This search concerns MgZn2CdO4 (Pm): which biaxial strain in the (010) plane brings its mean nearest-neighbour distance to 1.9821 Å, within 0.0009 Å? Each run is a calculation with PBEsol in GPAW. Only the settings -1, 0, +1 and +2 % are available for runs.

At +1 %, the first calculation yields 1.9933 Å. As stretching a crystal usually moves its atoms apart, and the present result is too high, the setting -1 % lies on the appropriate side. Its run gives 1.9818 Å.

The result lies within the tolerance of the target value, so the search is complete after two runs. By interpolation between the runs, the exact value of 1.9821 Å corresponds to about -0.95 %.